Here we have 12 films that contain arsenic. We want one whose minimum direct gap is 1.7 eV, give or take 0.1 eV. The runs use PBEsol in VASP, one candidate at a time. Earlier calculations give the mean nearest-neighbour distance of each candidate. The table below lists them.

<table>
<tr><th>candidate</th><th>crystal structure</th><th>film</th><th>mean nearest-neighbour distance (Å)</th></tr>
<tr><td>ZnSiBiAs(11-20)</td><td>R3m</td><td>4.2 Å</td><td>2.3932</td></tr>
<tr><td>AlBSbAs(11-20)</td><td>R3m</td><td>7.7 Å</td><td>2.1940</td></tr>
<tr><td>Al4AsP3(010)</td><td>Cm</td><td>7.8 Å</td><td>2.3489</td></tr>
<tr><td>In2SbAs(110)</td><td>–</td><td>9 Å, As at the surface</td><td>2.6990</td></tr>
<tr><td>GaInAs2(100)</td><td>–</td><td>12 Å, As at the surface</td><td>2.4847</td></tr>
<tr><td>In3As2P(010)</td><td>Imm2</td><td>19.2 Å</td><td>2.5743</td></tr>
<tr><td>MgCdAsCl(11-20)</td><td>P3m1</td><td>6.6 Å</td><td>2.4884</td></tr>
<tr><td>AlGaInAs3(11-20)</td><td>P3m1</td><td>6.2 Å</td><td>2.4758</td></tr>
<tr><td>Al2GaAsP2(11-20)</td><td>P3m1</td><td>7.8 Å</td><td>2.3542</td></tr>
<tr><td>AlGaSbAs(11-20)</td><td>P3m1</td><td>6.2 Å</td><td>2.4879</td></tr>
<tr><td>BeSiAs2(110)</td><td>I-42d</td><td>15.1 Å</td><td>2.2609</td></tr>
<tr><td>Cd2As2SeO6(110)</td><td>–</td><td>11 Å, Se at the surface</td><td>1.8470</td></tr>
</table>

The mean nearest-neighbour distance helps us here. In earlier results for films that contain arsenic, crystals with a larger mean nearest-neighbour distance mostly had a smaller minimum direct gap. Our first choice is AlGaSbAs(11-20). The calculated minimum direct gap is 0.8 eV. The value is below the target. Next comes Cd2As2SeO6(110), whose mean nearest-neighbour distance is smaller at 1.8470 Å. The result is 1.6 eV. This crystal meets the target of 1.7 eV. The search ends after two runs.